### Finding a target mean nearest-neighbour distance among crystals of space group P-6m2

We search 11 crystals of space group P-6m2 for a mean nearest-neighbour distance of 3.16 Å within 0.04 Å, running PBEsol in VASP 6.6.1 for one candidate after another. Known values of the mean atomic mass for the candidates:

```
candidate   mean atomic mass (u)
TiCrN2                      32.0
TaNbN2                      75.5
Al7Cu                       31.6
NbCu6Mo                     71.3
RbPb2AsBr2                 122.4
TiCu7                       61.6
Y7GaN8                      50.3
Sc5AlN6                     28.0
Si5Ge                       35.5
RhRu5                      101.4
Cs2SnPCl                    90.2
```

In earlier results for crystals of space group P-6m2, the mean nearest-neighbour distance is mostly larger where the mean atomic mass is higher. The search relies on this within these crystals.

The first candidate is TiCu7, with a mean nearest-neighbour distance of 2.54 Å.

The value falls short. RbPb2AsBr2, with a higher mean atomic mass of 122.4 u, is tried next and gives 3.16 Å.

The search therefore ends here, with this crystal as the one sought.